## Finding the pressure that gives BP (wurtzite) the wanted elastic constant C13

This entry tracks the search for the pressure that brings the elastic constant C13 of BP (wurtzite) to 66.35 GPa, within 2.00 GPa, using PBEsol calculations in Quantum ESPRESSO. Runs exist for 0, 4, 8 and 16 GPa and for no other settings.

The first run, at 0 GPa, gives 28.32 GPa. At the end of the range, the first run gave a value that is too low. That leaves settings on one side only. Next is 4 GPa, which gives 37.36 GPa. From the last two runs, a linear estimate gives roughly 16.8 GPa. The next run is at 16 GPa, the nearest available, and gives 65.26 GPa. This is close enough to the target of 66.35 GPa, and the search ends after three runs.

Below is every run from this entry, sorted by when it was made.

```
pressure (GPa)	C13 (GPa)
0	28.32
4	37.36
16	65.26
```